### A search over strain along [001] under uniaxial stress for a chosen minimum direct gap of B4AsP3 (I-42m)

The aim was to find the strain along [001] under uniaxial stress at which the minimum direct gap of B4AsP3 (I-42m) reached 1.67 eV, within 0.03 eV. This was done with DD-RSH-CAM calculations in VASP. Before these calculations, the structures had been relaxed using PBEsol. Runs could be performed only at -3, -2, -1 and 0 %.

The first value obtained, at -3 %, was 1.48 eV. Since the first run was at the limit of the range and gave too low a value, every remaining candidate lay on one side of it. The following run used -1 % and returned 1.87 eV. A straight line through the last two runs reached the target at about -2.0 %. The nearest available setting was -2 %, which gave 1.69 eV. This met the target within the tolerance, which concluded the search.